A target minimum optical phonon frequency among crystals of space group R3m

Among 14 crystals of space group R3m, we look for one with a minimum optical phonon frequency of 93.26 cm⁻¹, within 4.00 cm⁻¹. The minimum optical phonon frequency is calculated for one candidate at a time with PET-OMat-S in UPET. The starting point is the bulk modulus of each candidate, which earlier calculations have already supplied:

```
candidate    bulk modulus (GPa)
CoNiPtSi3                 148.2
MgCu4SeS4                  71.7
TaNbMoC2                  265.3
InBAsP                     73.2
Ga7As5P2                   63.5
Al2Ga2Sb3As                50.0
Be2Cd3S5                   60.5
GaInBiP                    43.9
Zr2Hf2N3                  193.9
V2GaC                     162.4
ZnCd7Te4S4                 41.6
LiCrSeS                    55.4
AlIn6As2P5                 57.5
CdSnSb2                    34.7
```

Among crystals of space group R3m, a higher bulk modulus has mostly gone together with a higher minimum optical phonon frequency in earlier results, and the search makes use of this. The first candidate is AlIn6As2P5, whose minimum optical phonon frequency comes out at 28.74 cm⁻¹. This is too low, so the next candidate should have a higher bulk modulus: V2GaC, with 162.4 GPa. It gives 127.88 cm⁻¹. Joining the last two results with a straight line points to a bulk modulus near 125.8 GPa. The closest remaining candidate is CoNiPtSi3, at 148.2 GPa, which yields 90.85 cm⁻¹. This result is within the tolerance, and so this crystal is the answer to the search.